# Locating the thickness of a film with (0001) faces at which BaMo3Te3 (P6_3/m) attains a given mean nearest-neighbour distance

Using the unnamed code with r2SCAN, we determine the thickness of a film with (0001) faces at which the mean nearest-neighbour distance of BaMo3Te3 (P6_3/m) comes to 2.8167 Å, allowing a tolerance of 0.0040 Å. Runs are limited to 4.6, 6.8, 9.1 and 11.4 Å, and no intermediate settings are available.

A first calculation is made at 4.6 Å and gives 2.7446 Å.

A value that is too low at the outermost setting leaves only one direction for the search. The next run therefore used 6.8 Å, and the value obtained was 2.7876 Å.

This step went the right way without reaching the target. Continuing in the same direction to 9.1 Å gives 2.8000 Å.

The last step went the right way but not far enough, so the next run is at 11.4 Å, further on. It gives 2.8174 Å.

This lies within the tolerance, and the search is complete after four runs in total.